We want to find, among 8 crystals that contain iron, one with a maximum atomic spin moment of 2.774 μB, give or take 0.100 μB. I calculate the maximum atomic spin moment with LDA in CP2K 2026.2 for one candidate after the other.

Here is the mean nearest-neighbour distance of each candidate, as known from earlier calculations:

| candidate | structure | mean nearest-neighbour distance (Å) |
|---|---|---|
| Mn2FeC6N6 | P-31m | 1.36 |
| MnFe2Si | Heusler | 2.37 |
| Fe3PO7 | R3m | 1.73 |
| Fe2CoSn3 | Cmmm | 2.55 |
| Fe5Co2Ni3 | P2/m | 2.45 |
| FeS | R-3m | 2.36 |
| FeNiSb | half-Heusler | 2.48 |
| FeTe2 | P-3m1 | 2.55 |

What helps here is that, for crystals that contain iron, earlier results show a larger mean nearest-neighbour distance mostly going with a smaller maximum atomic spin moment. I picked candidates on that basis.

I started with Fe3PO7, which gave 4.152 μB. Too high, so the search moved to a larger mean nearest-neighbour distance. The next candidate, MnFe2Si with 2.37 Å, gave 2.680 μB. Since that is close enough to 2.774 μB, this crystal is the one the search was meant to find, and the search ends after two runs.